Calculations with PBE in VASP are used to find out which biaxial strain in the (010) plane brings the density of states near the Fermi level of CrTeC (Pmn2_1) to 0.374 states/eV per atom, to within 0.005 states/eV per atom. Calculations can only be carried out at the following settings: -2, -1, 0, +1 and +2 %.

The search starts at 0 %, where the result is 0.344 states/eV per atom.
This is too low, and one run alone does not show which way to go, so a second run is made at +1 %. It gives 0.326 states/eV per atom.
The last two results suggest, using a straight line, that the target lies at about −1.7 %. The run at −2 %, the nearest available setting, gives 0.412 states/eV per atom.
A straight line through the last two runs reaches the target at about −0.7 %. The nearest setting available is −1 %, which gives 0.374 states/eV per atom.
This is within the tolerance of the target, so the search ends here.